This memo reports a search for the thickness of a film with (110) faces at which CdSe (zinc blende) has a band gap of 1.9 eV, to within 0.1 eV. All runs use PBE in GPAW. Runs are available only at 4.4, 6.6, 8.8 and 11 Å.

The first run, at 11 Å, gives 1.2 eV.
Run one was made at the end of the range and returned too low a value. That leaves settings on one side only. 6.6 Å comes next and gives 1.5 eV.
The last step went the right way but not far enough, so 4.4 Å, further on, is next. It gives 1.9 eV.
Since this is within tolerance, the search ends after three runs.